# Search for a target density of states near the Fermi level among crystals that contain lanthanum

This section searches 11 crystals that contain lanthanum for one whose density of states near the Fermi level is 1.4 states/eV per atom, within 0.1 states/eV per atom. Each candidate is calculated separately with PBE in VASP.

The table below lists the mean nearest-neighbour distance of each candidate as obtained in earlier calculations.

| candidate | structure | mean nearest-neighbour distance (Å) |
|---|---|---|
| LaMnPb2 | I4/mmm | 3.115 |
| LaPd2Sn | P4/mmm | 3.055 |
| LaScH4 | R-3m | 2.147 |
| LaAl3Ni | I4mm | 2.565 |
| La3PbC | Pm-3m | 2.838 |
| La3InB | Pm-3m | 2.889 |
| LaMgHg2 | Heusler | 3.224 |
| LaY4Mg5 | P4/mmm | 3.302 |
| La2ZnPt | P4/mmm | 3.193 |
| LaHg | CsCl type | 3.390 |
| LaYNi2S6 | P4/mmm | 2.425 |

Among crystals that contain lanthanum, earlier calculations indicate that those with a larger mean nearest-neighbour distance generally also have a higher density of states near the Fermi level, and the selection was made on this basis. LaYNi2S6 is calculated first and gives 0.6 states/eV per atom. The result lies below the target, so LaHg, whose mean nearest-neighbour distance is larger at 3.390 Å, is calculated next. It yields 1.4 states/eV per atom. As the result lies within the tolerance, the search ended with this crystal.